Adjusting share of Sc replaced by La to reach a chosen volume per atom in ScAs (rock salt)

Calculations with PBEsol in VASP were used to find the share of Sc replaced by La that brought the volume per atom of ScAs (rock salt) to 19.87 Å³, within 0.40 Å³. We could run the calculations at 0, 25, 50, 75 and 100 %, and at no other settings.

Run 1 was made at 25 % and gave 22.34 Å³. Too high. With only one point the direction was not known, so a second run followed at 50 %, giving 24.62 Å³.

Stepping the wrong way had made things worse, so 0 %, on the opposite side, was tried next and gave 19.87 Å³. That met the target within the tolerance. The search was closed after three runs.

The full list of runs, in order of execution, is given below.

```
share replaced (%),volume per atom (Å³)
25,22.34
50,24.62
0,19.87
```